**Screening crystals of four elements for a wanted shear modulus**

Among 12 crystals of four elements, we search for one with a shear modulus of 18.87 GPa within 3.00 GPa, calculating each candidate separately with SevenNet-l3i5 in SevenNet. The volume per atom of each candidate is known from earlier calculations and is listed in the table below.

```
candidate      structure  volume per atom (Å³)
NaLaTiO4            I4mm                 13.15
Ba2ZrRuO6          Fm-3m                 14.31
Al2Ga5InP8           I-4                 21.48
NbMnGaCo           F-43m                 13.44
LiTa2AuO6             R3                 11.99
Mn2Fe2Ni11Pd        Amm2                 11.44
Cd3HgSeS3             Pm                 27.35
MgGaInS4             R3m                 22.11
Al8NiCuW2         P4/mmm                 17.68
Ni3AgSn2Sb            Cm                 17.71
Ti2Ta4C3N3         P-62m                 10.97
Mg5Zn3Cd2Te10         Pm                 33.44
```

Among crystals of four elements, a larger volume per atom has mostly come with a lower shear modulus in earlier results. The search used this to decide which candidate to try.

Al8NiCuW2 is calculated first, with a result of 49.69 GPa. Too high, so a crystal with a larger volume per atom is tried: MgGaInS4, at 22.11 Å³, which gives 17.07 GPa. This crystal meets the target within the tolerance, which ended the search after two runs.